For Si3Sn (P3m1), a minimum direct gap of 0.69 eV is wanted, with a tolerance of 0.02 eV. The biaxial strain in the (0001) plane is changed from run to run, and the minimum direct gap is calculated each time with HSE06 in PySCF. Before these calculations, the crystal structures had been relaxed with r2SCAN. Calculations can be run only at the following settings: -1, 0, +1 and +2 %.

To begin with, a calculation is made at +1 %. It gives 0.62 eV.

This value is too low. From a single run it cannot be told in which direction to go, so a second run is made at +2 %. It gives 0.49 eV.

From the last two runs, a straight line gives about +0.5 % for the target. The closest available setting, 0 %, is chosen, and 0.74 eV is found.

No available setting gives a result within the tolerance. The target, 0.69 eV, falls between the results of 0 % and +1 %, which are adjacent settings. Of these, 0 % comes closest, with 0.74 eV. If a straight line is drawn between the two results, it meets the target at roughly +0.4 %.

The runs are collected in the following table in the order in which they were carried out.

| strain (%) | minimum direct gap (eV) |
|---|---|
| 1 | 0.62 |
| 2 | 0.49 |
| 0 | 0.74 |